## Finding the share of Ga replaced by Al at which AgGaS2 (I-42d) attains a chosen mean nearest-neighbour distance

I sought the share of Ga replaced by Al at which the mean nearest-neighbour distance of AgGaS2 (I-42d) reaches 2.341 Å within 0.001 Å, using HSE06 calculations in VASP 6.6.1. Calculations can be carried out only at the following settings: 0, 25, 50, 75 and 100 %.

I started the search at 0 %, which gave 2.359 Å.

Starting from an extreme setting gave a value that was too high. With every remaining setting on one side, 50 % was tried next, and the result was 2.341 Å.

This lies within the tolerance around the target of 2.341 Å, so I ended the search after two runs.